# Finding a target effective electron mass within crystals of three elements

Which of 10 crystals of three elements has an effective electron mass of 0.22 mₑ, within 0.04 mₑ? I calculate the effective electron mass with PBE in VASP, one candidate at a time. Before these calculations, the structures were relaxed with PBEsol.

For each candidate, the band gap is available from earlier calculations:

| candidate | band gap (eV) |
|---|---|
| SnSiO4 (C2/m) | 2.24 |
| Sr4Sb2O (I4/mmm) | 0.90 |
| SiGe5N8 (R-3m) | 2.22 |
| Rb2GeSe3 (C2/m) | 1.48 |
| Rb2PbO3 (Cmcm) | 1.39 |
| Hf3Ge3N8 (R3) | 1.31 |
| Sc3In2N5 (C2/m) | 1.42 |
| YOF (R-3m) | 5.06 |
| YNbO4 (P2/c) | 3.38 |
| ZnSn2F6 (Immm) | 3.00 |

In earlier results for crystals of three elements, the effective electron mass mostly rises with the band gap, so a larger band gap points to a larger effective electron mass. I picked candidates on that basis.

Starting with YOF, I obtain an effective electron mass of 1.34 mₑ. Too high, so next comes SnSiO4 with a smaller band gap of 2.24 eV, giving 0.30 mₑ. The last two results, joined by a straight line, suggest a band gap of about 2.02 eV. I take SiGe5N8 (2.22 eV) as the nearest candidate left and get 0.40 mₑ. The result for SiGe5N8 moved away from the target, against the rule of thumb, so the band gap is not all that counts. I continue the search. Since the value is above the target, I choose Rb2GeSe3, whose band gap is smaller at 1.48 eV. Its result is 0.96 mₑ. Contrary to the rule of thumb, Rb2GeSe3 took the value further from the target. The band gap clearly does not decide everything, and I go on. Since the value is above the target, I choose Sr4Sb2O, whose band gap is smaller at 0.90 eV. Its result is 0.21 mₑ. With this result, the search is complete. This is the crystal I was after.